At which pressure does the minimum direct gap of SrCaZrHfO6 (F-43m) come to 4.181 eV, within 0.006 eV? We determine this with r2SCAN+rVV10 in VASP. Before these calculations, the crystal structures are relaxed with r2SCAN. Only the settings 0, 3, 6 and 12 GPa are open to calculation.

At 0 GPa, the first run yields 4.051 eV. A first result below the target at the outermost setting leaves only one direction open. The search therefore turns to 3 GPa and finds 4.087 eV. A linear estimate from the last two runs places the target near 10.8 GPa. We run at 12 GPa, the closest setting available, and obtain 4.178 eV. This lies within the tolerance of the target, so the search ends.